This search uses SevenNet-l3i5 in SevenNet to find the biaxial strain in the (001) plane at which Al4Co15 (P4/mmm) reaches a density of 7.48 g/cm³ within 0.01 g/cm³. Keep in mind that the search is limited to the settings -3, -2, -1 and 0 %, because runs can only be carried out at these.

The first run, at -3 %, gives 7.57 g/cm³. The result so far is too high. Since stretching a crystal usually lowers its density, the next setting should lie on the side that corrects this, so we ran -1 %, which gave 7.48 g/cm³. This meets the target within the tolerance, and the search stops here. All together, two runs were made.